Target: a substitution energy of 1.6 eV, within 0.3 eV, among 12 lead-doped crystals. Each candidate is calculated separately with PBEsol in the unnamed plane-wave code.

For each candidate, the distance to the site's neighbours from earlier calculations is as follows.

```
candidate	crystal structure	defect	mean distance to neighbours (Å)
CaAl2O4	P2_1/m	Pb-doped, cell of 28 atoms	2.25
Co3PdSi3Ge	R3	Pb-doped, cell of 32 atoms	2.75
GaCuTe2	I-42d	Pb-doped, cell of 32 atoms	2.96
TaVC2	R-3m	Pb-doped, cell of 28 atoms	2.31
NaSn2	C2/m	Pb-doped, cell of 24 atoms	3.00
CoSn2	I4/mcm	Pb-doped, cell of 24 atoms	3.15
YPt2Ge2	Cmme	Pb-doped, cell of 30 atoms	2.74
MoP	WC type	Pb-doped, cell of 36 atoms	2.64
ZnSe	wurtzite	Pb-doped, cell of 36 atoms	2.85
SrYCuSe3	Cmcm	Pb-doped, cell of 36 atoms	2.84
Th3In5	Cmcm	Pb-doped, cell of 32 atoms	3.27
AlGa3As2P2	Cm	Pb-doped, cell of 32 atoms	2.70
```

For lead-doped crystals, earlier results indicate that the substitution energy is mostly lower when the distance to the site's neighbours is larger. This is used to select candidates.

Pb-doped AlGa3As2P2 is taken first. Result: 2.1 eV.

Too high. Moving to a larger distance to the site's neighbours, Pb-doped Co3PdSi3Ge (2.75 Å) is calculated next and gives 2.4 eV.

The result for Pb-doped Co3PdSi3Ge moved away from the target, against the rule of thumb. The distance to the site's neighbours is therefore not all that counts. The search continues. Since the result exceeds the target, the search turns to Pb-doped SrYCuSe3, whose distance to the site's neighbours is larger, at 2.84 Å. Its result is 2.8 eV.

The rule fails for Pb-doped SrYCuSe3, whose result is further from the target. The distance to the site's neighbours is not all that counts. Since the result exceeds the target, the search turns to Pb-doped GaCuTe2, whose distance to the site's neighbours is larger, at 2.96 Å. Its result is 1.1 eV.

The straight line through the two latest results reaches the target near a distance to the site's neighbours of 2.92 Å. The nearest candidate left is Pb-doped ZnSe, at 2.85 Å, which gives 1.5 eV.

With a deviation from 1.6 eV inside the tolerance, this crystal is the one sought.